Target density in crystals that contain iodine

Which of 14 crystals that contain iodine has a density of 5.770 g/cm³, within 0.100 g/cm³? The density is calculated with PBE+D3(BJ) in VASP, one candidate at a time. The following table gives the mean atomic mass, known in advance, for all candidates:

| candidate | mean atomic mass (u) |
|---|---|
| VAlAs2I2 (Cm) | 80.26 |
| VBi2SbI2 (P-6m2) | 140.74 |
| In2IBrO2 (P4mm) | 78.07 |
| NbAlAs2I2 (P2/m) | 87.26 |
| SbI3Cl8 (P-1) | 65.51 |
| Be2I3Br (Cm) | 79.77 |
| BiSbI3Cl3 (P3) | 102.22 |
| Mg2SbI (R3m) | 74.32 |
| CdI2 (P-3m1) | 122.07 |
| Sb2S2IBr (Pmn2_1) | 85.74 |
| Ti2I3Cl3 (Amm2) | 72.85 |
| Sb2SeSI2 (Pmn2_1) | 101.39 |
| Be2AsI (P3m1) | 54.96 |
| CuI (wurtzite) | 95.22 |

The choice is guided by earlier results. For crystals that contain iodine, a higher mean atomic mass mostly means a higher density.

1. Sb2SeSI2 is calculated first and gives 5.649 g/cm³.
2. This is too low. The next candidate should have a higher mean atomic mass. BiSbI3Cl3, at 102.22 u, gives 4.716 g/cm³.
3. Contrary to the rule of thumb, BiSbI3Cl3 moved the result away from the target. The mean atomic mass does not account for everything. More candidates follow. Since the result is too low, the next choice is CdI2, with a higher mean atomic mass of 122.07 u. The calculation gives 5.713 g/cm³.

After three runs, CdI2 reaches 5.713 g/cm³, which meets the target of 5.770 g/cm³.